At which biaxial strain in the (0001) plane does the volume per atom of Hg2TeS (P3m1) come to 30.139 Å³, within 0.030 Å³? Calculations with PBEsol in VASP 6.6.1 answer this. The data set covers -0.5, 0, +0.5 and +1 % and no intermediate settings.

First, at 0 %: 29.962 Å³.

So far the result is too low, and stretching a crystal usually gives it more volume. This points to +1 % as the next setting. It gives 30.316 Å³.

By a linear estimate from the last two runs, the target lies at about +0.50 %. Running at +0.5 %, the nearest available setting, gives 30.139 Å³.

Since this lies within the tolerance of the target, no further runs are needed.

For reference, the runs described above appear in the following table in the sequence in which they were performed.

```
strain (%)  volume per atom (Å³)
0                         29.962
1                         30.316
0.5                       30.139
```